**Crystals that contain iridium screened for density of states near the Fermi level**

The question is which of 11 crystals that contain iridium has a density of states near the Fermi level of 0.9 states/eV per atom, within 0.1 states/eV per atom. I calculated the density of states near the Fermi level for one candidate at a time, with PBE in the unnamed code. I looked up the mean nearest-neighbour distance for each candidate in earlier calculations. The table below lists them.

```
candidate	mean nearest-neighbour distance (Å)
NiIrSi2 (Pmc2_1)	2.35
Rh5Ir (C2/m)	2.70
V3Ir (Pm-3n)	2.46
Ni3Ir (R-3m)	2.52
LaIrSi3 (I4mm)	2.55
NiPtIr2Si4 (Pm)	2.39
PdIrRu2Si2 (P-6m2)	2.51
NbCo3Ir3Mo (Pm)	2.60
IrRu2 (C2/m)	2.65
CoIrSi4 (P4/mmm)	2.35
CoIrRuSi6 (P3m1)	2.37
```

For crystals that contain iridium, earlier results link the two properties. Those with a larger mean nearest-neighbour distance mostly have a higher density of states near the Fermi level. I picked candidates on that basis. The search began with CoIrRuSi6. That gives 0.4 states/eV per atom. This falls short. PdIrRu2Si2 has a larger mean nearest-neighbour distance, 2.51 Å, so I tried it next. It gives 0.9 states/eV per atom. That settles it, after two runs in total.